The question is at which biaxial strain in the (0001) plane the mean nearest-neighbour distance of CuI (P3m1) reaches 2.572 Å, within 0.001 Å. I answered it with MACE-MPA-0+D3(BJ) calculations in MACE. We can only run the calculations at -2, -1, 0, +1 and +2 %.

Run one, at 0 %: 2.576 Å. That is too high, and one run does not show which way to go, so the second run is at +1 %. It gives 2.572 Å. That is close enough to 2.572 Å, so no further runs are needed.